The question is which biaxial strain in the (0001) plane gives VPt4Ge (P-6m2) a volume per atom of 15.39 Å³, to within 0.03 Å³. I answered it with MACE-MPA-0 calculations in MACE. Runs are only available at -2.4, -1.2, 0, +1.2 and +2.4 %.

The first run, at +2.4 %, gives 15.77 Å³.

The value is too high, and since stretching a crystal usually gives it more volume, the next run uses 0 %. It gives 15.39 Å³.

That is close enough, so the search stops after two runs.